## Pressure needed for a given density in Cs3Sb2Cl9 (P321)

We look for the pressure that brings the density of Cs3Sb2Cl9 (P321) to 3.950 g/cm³, within 0.050 g/cm³, using PBEsol calculations in GPAW. The accessible settings are limited to 0, 2, 4, 6 and 8 GPa.

First run: 0 GPa, giving 3.531 g/cm³. 2 GPa is chosen next, because the value is too low and pressure raises the density. It gives 3.951 g/cm³. This lies within the tolerance of the target, so no further run is needed. Total: two runs.